Task: find which of 10 crystals of space group P4/mmm that contain oxygen has an effective electron mass of 0.26 mₑ, within 0.01 mₑ. Effective electron mass calculated one candidate at a time with PBE in the unnamed code.

From earlier calculations, band gap is already available for each candidate:

```
candidate   band gap (eV)
HfAl2SnO6           1.685
BaCaHf2O6           3.655
LuYSc2O6            2.516
Ba2ZrHfO6           3.295
Mg2ZrHfO6           0.699
Ba2SrZr3O9          3.208
SrCaSn2O6           1.211
BaCaTi2O6           1.831
Ba2SrHf3O9          3.655
HfTiGe2O6           1.129
```

Previous results for crystals of space group P4/mmm that contain oxygen: larger band gap, mostly larger effective electron mass. Used to order the candidates.

1. Run 1, LuYSc2O6: effective electron mass 0.55 mₑ.
2. Too high, so the search moves to a smaller band gap. Mg2ZrHfO6, with 0.699 eV, gives 0.23 mₑ.
3. Estimate by straight line: band gap ≈ 0.869 eV. Next HfTiGe2O6 (1.129 eV): 0.27 mₑ.

That meets the target of 0.26 mₑ, so this crystal is the one looked for. Stopped after three runs.